SnPbO3 (cubic perovskite): density against pressure

For SnPbO3 (cubic perovskite), the pressure is adjusted until the calculated density lies within 0.020 g/cm³ of 9.642 g/cm³. All runs use LDA in CP2K 2026.2. Only the settings 0, 2, 4 and 8 GPa can be computed.

A first calculation at 0 GPa returns 9.534 g/cm³. The current result is too low, and pressure raises the density. The search therefore moves to 2 GPa. Result: 9.645 g/cm³. The result lies within the tolerance, so the search ends here. By interpolation, the setting for exactly 9.642 g/cm³ is about 1.95 GPa.